**Search among crystals of space group Cmmm for a specified formation energy**

Target: a formation energy of -2.4222 eV/atom, within 0.1000 eV/atom, among 12 crystals of space group Cmmm. Each candidate is calculated in turn with PBE in ABINIT.

The table below lists the mean nearest-neighbour distance of each candidate, taken from earlier calculations.

| candidate | mean nearest-neighbour distance (Å) |
|---|---|
| SnSiO4 | 1.8519 |
| WMo | 2.7434 |
| TaW5 | 2.7505 |
| TaMo3 | 2.7297 |
| ZrGeO4 | 1.9582 |
| YTaO4 | 2.0345 |
| ZrSiO4 | 1.8657 |
| NbW5 | 2.7506 |
| ScTaO4 | 2.0080 |
| NbAlO4 | 1.9587 |
| VInO4 | 1.9219 |
| TiNbSi2 | 2.5838 |

Within crystals of space group Cmmm, the mean nearest-neighbour distance and the formation energy have tended to rise together: those with a larger mean nearest-neighbour distance mostly have a higher formation energy. This informs the choice.

The first candidate is ZrSiO4, and its formation energy comes out as -2.7755 eV/atom. Too low. Moving to a larger mean nearest-neighbour distance, the next candidate is ZrGeO4 (1.9582 Å), which gives -2.3891 eV/atom. Since this crystal fits, the search stops after two runs.